The aim is to find the biaxial strain in the (110) plane at which GaN (zinc blende) has a static permittivity of 10.54, to within 0.05. Calculations use PBEsol in VASP 6.6.1. Only the settings -1.2, 0, +1.2 and +2.4 % can be used.

First run: −1.2 %, giving 10.24.

The search started at an end of the range. That result is too low. The remaining settings all lie on one side. We run 0 % next and obtain 10.51. This is within the tolerance, so the search ends.